## Locating the biaxial strain in the (10-10) plane at which AlAgO2 (R-3m) reaches the wanted volume per atom

This search fixes the biaxial strain in the (10-10) plane for which AlAgO2 (R-3m) reaches a volume per atom of 11.389 Å³, give or take 0.020 Å³. Calculations: PBEsol, CP2K. We can run the calculations only at 0, +0.8, +1.6 and +2.4 %.

We begin with 0 %, which yields 11.117 Å³. We know that stretching a crystal usually gives it more volume. With the value too low, the next setting is +1.6 %, and it returns 11.386 Å³. With 11.386 Å³ at +1.6 %, the 11.389 Å³ target is met after two runs.